## Searching among crystals that contain mercury for a given volume per atom

The goal is a volume per atom of 11.2 Å³, to within 0.9 Å³, among 15 crystals that contain mercury. Candidates are calculated one after another with MACE-MPA-0 in MACE.

For all candidates, the mean atomic mass is known in advance:

<table>
<tr><th>candidate</th><th>structure</th><th>mean atomic mass (u)</th></tr>
<tr><td>Li4HgRh2Pb</td><td>R3m</td><td>80.2</td></tr>
<tr><td>HgCl2</td><td>I-42d</td><td>90.5</td></tr>
<tr><td>KCo2Hg9</td><td>P6/mmm</td><td>163.5</td></tr>
<tr><td>HgSe</td><td>P3_221</td><td>139.8</td></tr>
<tr><td>HgZnTe2</td><td>Cm</td><td>130.3</td></tr>
<tr><td>MgCdHg2Te3S</td><td>Pm</td><td>119.1</td></tr>
<tr><td>Hg2SeS</td><td>R-3m</td><td>128.1</td></tr>
<tr><td>MgHgH3F</td><td>Amm2</td><td>41.2</td></tr>
<tr><td>ZnHgAsBr</td><td>R3m</td><td>105.2</td></tr>
<tr><td>Li4HgP2</td><td>R-3m</td><td>41.5</td></tr>
<tr><td>Hg2O</td><td>Pn-3m</td><td>139.1</td></tr>
<tr><td>Zn4Hg4Se3S5</td><td>Cm</td><td>91.3</td></tr>
<tr><td>MgHg2Te3</td><td>P3m1</td><td>134.7</td></tr>
<tr><td>TiHgB2O6</td><td>R-3</td><td>36.6</td></tr>
<tr><td>BaSr3Hg2Bi4</td><td>Cm</td><td>163.7</td></tr>
</table>

Guide for the choice: in earlier results for crystals that contain mercury, the volume per atom was mostly larger where the mean atomic mass was higher.

Starting with Li4HgRh2Pb, the volume per atom comes out at 16.3 Å³. The result is above the target. We move to a lower mean atomic mass and take Li4HgP2 (41.5 u), which gives 19.2 Å³. Against the rule of thumb, the value for Li4HgP2 is further from the target. The mean atomic mass is clearly not the whole story. Since that is too high, TiHgB2O6, with a lower mean atomic mass of 36.6 u, is next. Result: 10.9 Å³. That is the crystal sought. Search complete after three runs.